Which of 9 crystals that contain yttrium has a band gap of 5.0 eV, within 0.1 eV? This is found by calculations with PBEsol in VASP, one candidate at a time. The volume per atom of each candidate is known from earlier calculations. The values are listed below.

\begin{tabular}{lrr}
\hline
candidate & structure & volume per atom (Å³) \\
\hline
Y2AlGaO6 & R-3 & 10.49 \\
KYS2 & R-3m & 25.05 \\
YGa5N6 & Cm & 12.34 \\
Y2AlIn3N6 & Cm & 12.61 \\
Y2Ti2O7 & Fd-3m & 11.54 \\
Y2BiP3 & P-6m2 & 23.47 \\
YScNi2Bi2 & P-4m2 & 20.69 \\
YIn7N8 & P4/mmm & 12.82 \\
Y4S3O3 & Pnc2 & 20.28 \\
\hline
\end{tabular}

The choice is guided by earlier results for crystals that contain yttrium. In these, a larger volume per atom mostly went with a smaller band gap.

The first choice is YScNi2Bi2, with a result of 0.2 eV. The result is too low. A smaller volume per atom is therefore sought. Y2AlGaO6 is chosen (10.49 Å³), and it gives 5.0 eV. This crystal meets the requirement. The search is finished after two runs.